For C (diamond), the maximum zone-centre phonon frequency without LO shift depends on the biaxial strain in the (001) plane. The aim is to find the setting that gives 1281.97 cm⁻¹ within a tolerance of 4.00 cm⁻¹, and LDA calculations in CP2K are used for this. The settings at which a calculation may be performed are restricted to -1.5, 0, +1.5 and +3 %.

The first run, at -1.5 %, gives 1370.30 cm⁻¹.

The first run was made at the extreme setting, and the value obtained is too high. Only settings on one side remain, so 0 % is taken next. It gives 1331.96 cm⁻¹.

A straight line through the last two runs reaches the target at about +2.0 %. The nearest available setting is +1.5 %, which gives 1306.54 cm⁻¹.

The linear estimate from the last two runs is about +2.9 %. Since +3 % is the nearest available setting, it is chosen, and it gives 1281.74 cm⁻¹.

The required value, 1281.97 cm⁻¹, is reproduced within the tolerance, and the search is concluded.